The biaxial strain in the (001) plane that brings the maximum zone-centre phonon frequency without LO shift of SiSn3C4 (P-43m) to 700.19 cm⁻¹ ± 3.00 cm⁻¹ is sought, using PBE in the unnamed plane-wave code. The answer must come from runs at -2.4, -1.2, 0, +1.2 and +2.4 %, since these are the only settings that can be computed.

Starting at 0 % gives 671.87 cm⁻¹.

The result falls short of the target. A second run at +2.4 %, to find the direction, gives 644.91 cm⁻¹.

A linear estimate from the last two runs puts the target at about -2.5 %. The run at -2.4 %, the closest setting, gives 700.06 cm⁻¹.

The result lies within the tolerance, and no further runs are needed.